This memo reports a search among 11 crystals of space group F-43m that contain nitrogen for one with a minimum direct gap of 1.9 eV, to within 0.1 eV. Candidates are calculated one after another with PBEsol using VASP. From earlier calculations, the volume per atom of each candidate is:

```
candidate	volume per atom (Å³)
ZrSn5N8	13.264
Si5PbN8	9.337
HfSi5N8	9.146
SiGe5N8	9.671
Hf5GeN8	12.468
ZrSi4GeN8	9.437
Zr5SiN8	12.533
ZrSi5N8	9.200
Si5CN8	7.746
TiSn5N8	12.805
GeSn5N8	12.659
```

For crystals of space group F-43m that contain nitrogen, earlier results link a larger volume per atom to a smaller minimum direct gap in most cases. The choice of candidates follows that trend.

The first candidate is Si5PbN8, and its minimum direct gap comes out as 2.4 eV. The value is above target. A larger volume per atom should help, so SiGe5N8 (volume per atom 9.671 Å³) was run next and gives 1.9 eV. Target of 1.9 eV met. This crystal is the one the search was after.